Consider Re (hcp). Calculations with PBE in Quantum ESPRESSO are used to find the pressure at which its change in volume per atom equals -2.1 %, to within 0.1 %. Only the settings 2, 4, 6 and 8 GPa are open to calculation, so the search proceeds over this list alone.

Starting at 4 GPa, we find -1.1 %. We are above the target and do not yet know the direction to move in, so we calculate at 8 GPa as well and get -2.1 %. This falls within the tolerance, and with it the search ends after two runs in all.